## A target density among crystals of space group P-43m

Which of 9 crystals of space group P-43m reaches a density of 5.1 g/cm³, within 0.1 g/cm³? vdW-DF-C09 calculations in SIESTA 5.4.2 test one candidate at a time. Each candidate's mean atomic mass is known beforehand and listed below.

| candidate | mean atomic mass (u) |
|---|---|
| Al3InAs4 | 61.9 |
| NaAg3I4 | 106.8 |
| Al3BP4 | 27.0 |
| Sn5C3 | 78.7 |
| Ge5C3 | 49.9 |
| Ga3InAs4 | 78.0 |
| AlB3P4 | 22.9 |
| Sr4Cl7F | 51.5 |
| Ga3AlAs4 | 67.0 |

Earlier results for crystals of space group P-43m show that a higher mean atomic mass mostly goes with a higher density, which guides the choice.

The search starts with Al3InAs4, which gives 4.2 g/cm³.

The result is too low. Next comes Sn5C3, whose mean atomic mass is higher (78.7 u). It gives 6.3 g/cm³.

From the last two results, a straight line points to a mean atomic mass near 69.1 u. Ga3AlAs4 is nearest among those left, with 67.0 u, and gives 4.8 g/cm³.

A straight line through the two latest results reaches the target at a mean atomic mass of about 69.3 u. Next is Ga3InAs4, the closest left at 78.0 u, giving 5.3 g/cm³.

Outcome: none. By the search rule and the results so far, the mean atomic mass should lie between 67.0 u and 78.0 u. No remaining candidate has a mean atomic mass in that interval. The nearest value came from Ga3InAs4 (5.3 g/cm³).